For MgZnO2 (R3m), I searched for the biaxial strain in the (0001) plane that gives a volume per atom of 12.534 Å³ within 0.020 Å³, using PBE+D3 in CP2K. Only -0.8, 0, +0.8 and +1.6 % can be run, and nothing in between.

A first run at -0.8 % yields 12.162 Å³. Current result: too low. Stretching a crystal usually gives it more volume, so the correction points one way, and +0.8 % is the next run. It gives 12.411 Å³. A straight line through the last two runs hits the target at about +1.59 %. The nearest available setting is +1.6 %, which gives 12.545 Å³. This meets the target within the tolerance. Total: three runs.